## Target mean nearest-neighbour distance among crystals of space group P-42m

Using SevenNet-0 in SevenNet 0.13.0, we look through 14 crystals of space group P-42m one by one for a mean nearest-neighbour distance of 2.541 Å, within 0.030 Å.

Below, each candidate is listed with its known mean atomic mass.

| candidate | mean atomic mass (u) |
|---|---|
| Zr3HfSe8 | 90.3 |
| Al4SbAsP2 | 45.8 |
| ZrHf2SnO8 | 57.9 |
| Zr2HfSnO8 | 50.6 |
| Si5Sn2Pb | 73.1 |
| Si5Sn2C | 48.7 |
| ZrHf3S8 | 73.6 |
| Zr3HfO8 | 48.3 |
| NaCa2LaTi4O12 | 31.3 |
| Al2GaInN4 | 36.8 |
| MnAgPtPb | 141.3 |
| Si5GeSn2 | 56.3 |
| Zr3HfS8 | 59.1 |
| CaZn6CdS8 | 50.1 |

For crystals of space group P-42m, previous results suggest that the mean nearest-neighbour distance is usually larger when the mean atomic mass is higher. This steers the search.

1. Starting with Zr2HfSnO8, the result is 2.065 Å.
2. The value falls short of the target, which points to a higher mean atomic mass. The next candidate is Zr3HfSe8, with 90.3 u, giving 2.736 Å.
3. The last two results, taken on a straight line, reach the target at a mean atomic mass of approximately 78.8 u. The candidate closest to this value is ZrHf3S8 (73.6 u), for which the result is 2.547 Å.

ZrHf3S8 meets the target with 2.547 Å, after three runs in all.